Which of 12 crystals of space group P2_1 has a mean nearest-neighbour distance of 2.5019 Å, within 0.0200 Å? We calculate the mean nearest-neighbour distance for one candidate at a time, with PBE in VASP. Here are the candidates with their known mean atomic mass:

```
candidate  mean atomic mass (u)
Al2GaSbN2                    46
Ni2SiGe                      55
MnMoGe2                      74
InNi2Sb                      88
CoPtSi2                      78
CoNiSi2                      43
CoPdSi2                      55
CdAgIrSn                    133
LuTaO4                       70
CrMoSiGe                     62
GePb3C2                     120
Co2SbAsS2                    63
```

We can use a trend from earlier results: in crystals of space group P2_1, a higher mean atomic mass usually comes with a larger mean nearest-neighbour distance.

The first candidate is Ni2SiGe, with a mean nearest-neighbour distance of 2.3760 Å. Too low. We pick a crystal with a higher mean atomic mass, MnMoGe2 (74 u), and get 2.4947 Å. This is the crystal we were looking for.